This section determines, by PW91 calculations in PySCF 2.15.1, the pressure that brings the Fermi velocity of Ag (fcc) to 14.611 ×10⁵ m/s within 0.020 ×10⁵ m/s. All calculations use structures previously relaxed with PBEsol. The set of permitted settings is restricted to 0, 3, 6 and 9 GPa.

The search begins at 9 GPa, where the value obtained is 14.820 ×10⁵ m/s.

With 3 GPa, the next run gives 14.607 ×10⁵ m/s. This setting was chosen because the first run, made at the outermost available setting, gave a value above the target, which leaves settings on one side only.

With this result the target of 14.611 ×10⁵ m/s is reached within the tolerance, and the search stops.